# Selection among sheets that contain platinum by ionisation energy

This entry searches 8 sheets that contain platinum for an ionisation energy of 5.19 eV. A deviation of 0.04 eV is accepted. Each candidate is calculated in turn with LDA in GPAW. Before these calculations, all structures were relaxed with rev-vdW-DF2. The band gap of every candidate is known from earlier calculations. It is listed below.

| candidate | form | band gap (eV) |
|---|---|---|
| PtS2 | single layer | 1.708 |
| MnPtS4 | single layer | 0.356 |
| PtSnP2Se6 | single layer | 0.947 |
| PtSeS | 3 layers | 0.280 |
| PtSnS4 | 3 layers | 0.768 |
| PtSe2 | 2 layers | 0.262 |
| PtSnSe2S2 | 2 layers | 0.613 |
| PtSn3Se8 | 2 layers | 0.767 |

This search draws on earlier results for sheets that contain platinum. In those, the ionisation energy was mostly higher when the band gap was larger. The next candidate is chosen accordingly.

Candidate one is PtSn3Se8. The calculated value is 6.01 eV.

The target is lower. Hence PtSe2 is tried, whose band gap is smaller at 0.262 eV. Its value is 5.16 eV.

The crystal matches the target within the tolerance. No further candidates are needed.